At which share of Sr replaced by Zr does the lattice parameter a of SrCd (CsCl type) reach 3.9989 Å, within 0.0040 Å? r2SCAN calculations in VASP answer this. Calculations are limited to the settings 0, 3.7, 6.25 and 12.5 %.

At 12.5 %, the first result is 3.9633 Å.
An extreme setting was tried first. Its result falls short of the target, which leaves settings on one side only. Next: 6.25 %, with 3.9999 Å.
The result is close enough to 3.9989 Å, and the search ends here.
Interpolation between runs puts the exact value of 3.9989 Å at about 6.42 %.